Among 13 crystals that contain lanthanum, one is sought whose effective electron mass lies within 0.040 mₑ of 0.433 mₑ. Candidates are calculated one after the other, using PBE in FLEUR. Earlier calculations give the band gap of each candidate. They are listed below.

| candidate | structure | band gap (eV) |
|---|---|---|
| LaLuSc2O6 | R32 | 3.79 |
| La2YScO6 | P3m1 | 3.50 |
| LaIO | P4/nmm | 3.35 |
| SrLaZnSbO6 | F-43m | 2.08 |
| LaYSc2O6 | P-3m1 | 3.26 |
| LaAl2BiO6 | R32 | 2.69 |
| La4Se3S2O2 | Amm2 | 0.98 |
| LaLuAl2O6 | R32 | 4.88 |
| LaClO | P4/nmm | 4.08 |
| LaLuAl2O6 | P4/mmm | 3.22 |
| LaScO3 | P3m1 | 3.48 |
| La2LuYO6 | P3m1 | 4.05 |
| LaAl2BiO6 | P4/mmm | 2.89 |

For crystals that contain lanthanum, the band gap and the effective electron mass mostly rise together. Earlier results show this. The choice of the next candidate follows it.

First candidate: LaClO, with an effective electron mass of 0.903 mₑ. This is too high. A crystal with a smaller band gap is next: LaLuAl2O6 (P4/mmm), with 3.22 eV. It gives 0.533 mₑ. The last two points, joined by a straight line, reach the target near a band gap of 2.99 eV. LaAl2BiO6 (P4/mmm) is the nearest candidate left (2.89 eV). It gives 0.422 mₑ. This crystal is the match. The search took three runs.